The aim is to find the share of O replaced by Te at which SrO (rock salt) has a shear modulus of 39.1 GPa (within 2.0 GPa), using PBEsol calculations carried out with VASP 6.6.1. Only the settings 0, 25, 50, 75 and 100 % were accessible in the calculations.

Starting at 0 %, the calculation yields 60.0 GPa.

Here the opening run sat at a limit of the range and came out too high. The search therefore turns to the remaining side, where 50 % gives 29.5 GPa.

The linear estimate based on the last two runs is about 34 %. Running at the nearest available setting, 25 %, yields 38.9 GPa.

Since this is within the tolerance, no further runs are needed, and the search is complete after three runs.